**Selection among crystals of two elements by effective hole mass**

Which of 14 crystals of two elements has an effective hole mass of 0.38 mₑ, within 0.04 mₑ, is determined by calculating the effective hole mass of one candidate at a time with PBEsol in Quantum ESPRESSO 7.5. The candidates and their minimum direct gap, known from earlier calculations, are as follows.

| candidate | structure | minimum direct gap (eV) |
|---|---|---|
| KN3 | R-3m | 4.554 |
| Li3Sb | P6_3/mmc | 1.832 |
| ZrO2 | fluorite | 3.766 |
| AlAs | zinc blende | 1.897 |
| LiBr | wurtzite | 4.827 |
| BeS2 | Cccm | 1.047 |
| MgTe | zinc blende | 2.351 |
| Si9Ge | I-4 | 1.128 |
| GeC | R-3m | 1.703 |
| Ba2S3 | I4_1md | 1.457 |
| RbTe | Pbam | 0.954 |
| BeO | rock salt | 8.755 |
| Si13Ge | Cm | 0.826 |
| Na2Se3 | Cmc2_1 | 0.656 |

Earlier results show that for crystals of two elements the effective hole mass is mostly larger when the minimum direct gap is larger. The choice of candidates follows this trend. ZrO2 is calculated first. Its effective hole mass is 0.70 mₑ. The result is too high. The next candidate therefore has a smaller minimum direct gap: MgTe, at 2.351 eV, which gives 0.40 mₑ. This meets the target within the tolerance, and the crystal sought is thus identified.